This entry documents a search for the biaxial strain in the (001) plane at which Ta3Nb2C5 (C2/m) attains a strain normal to the plane of 1.1 % (tolerance 0.1 %), using PBE in VASP. The search is restricted to the computed settings, namely -2.4, -1.2, +1.2 and +2.4 %.

The run at −2.4 %, the first of the series, gives 1.4 %.

As a crystal that is stretched in a plane usually gets thinner across it, and the value obtained so far was too high, the search continued with −1.2 %. The result was 0.7 %. The closest result, 1.4 %, was obtained with −2.4 %, but it is not within the tolerance. Neither is the result of the neighbouring setting. The two settings, −2.4 % and −1.2 %, give values on either side of 1.1 %, and a linear estimate places the target at approximately −1.9 %.